Volume per atom of Ca3La3Sn2 (Pmmm) as a function of biaxial strain in the (001) plane

At what biaxial strain in the (001) plane is the volume per atom of Ca3La3Sn2 (Pmmm) equal to 29.38 Å³, within 0.09 Å³? PBEsol calculations in GPAW 26.7.0 give the answer. The available settings are -4.5, -3, -1.5 and 0 %, and no others can be run.

At 0 % the result is 30.66 Å³. -3 % comes next, because stretching a crystal usually gives it more volume and the value so far is too high. It gives 29.44 Å³. That result is close enough to 29.38 Å³. The search stops after two runs.